### Selecting crystals of space group Cm by their minimum direct gap

Calculations with PBEsol in SIESTA were used to find which of 12 crystals of space group Cm has a minimum direct gap of 1.49 eV, within 0.04 eV. We calculated one candidate at a time. Previous calculations give the formation energy of all candidates. They are summarised in the table that follows.

```
candidate,formation energy (eV/atom)
GaIn3O6,-1.7054
Mg3Zn2CdO6,-2.0407
Ga4SbAs2P3,-0.1318
K2IBrO6,-0.9840
Si2Ge2Sn,0.0674
AlGaIn4P6,-0.2723
Mn2CuSbSe4,-0.1547
LuScTa2Se8,-0.9178
Sc4Ga3N7,-1.4714
Mn2CuBiSe4,-0.1893
SiGe3Sn2N8,-0.2592
Al4GaP5,-0.5322
```

In earlier results for crystals of space group Cm, crystals whose formation energy is higher mostly have a smaller minimum direct gap. We rely on this trend when selecting candidates.

The first calculation, for Si2Ge2Sn, gave 0.52 eV. To raise the result, the next candidate needed a lower formation energy. Sc4Ga3N7, with -1.4714 eV/atom, gave 1.48 eV. It is therefore the crystal that was looked for. The search required two runs.